A screen of crystals that contain silicon for a target effective hole mass

Among 8 crystals that contain silicon, we look for one with an effective hole mass of 1.793 mₑ, within 0.040 mₑ, calculating the effective hole mass with mBEEF in VASP 6.6.1 for one candidate at a time.

The following table collects the minimum direct gap for each candidate, as obtained in earlier calculations.

```
candidate	structure	minimum direct gap (eV)
BaNa2SiTe4	I-42m	1.78
BaNa2SiS4	I-42m	3.69
CdSiAs2	I-42d	1.17
Cd2SiSnP4	I-4	1.68
MgCu2SiS4	I-42m	2.36
SiO2	P4_12_12	6.28
CdCu2SiSe2S2	Fmm2	1.22
BaNa2SiSe4	I-42m	3.05
```

Earlier results for crystals that contain silicon show that those with a larger minimum direct gap mostly have a larger effective hole mass, and we use this to guide the choice among them. Calculating Cd2SiSnP4 first, we find an effective hole mass of 0.359 mₑ. The value lies below the target, so we move to BaNa2SiS4, whose larger minimum direct gap of 3.69 eV should help. It gives 1.421 mₑ. Since the value is too low, the next candidate should have a larger minimum direct gap. We chose SiO2, with 6.28 eV, and found 1.794 mₑ. This is close enough to 1.793 mₑ to satisfy the tolerance, and we take this crystal as the result.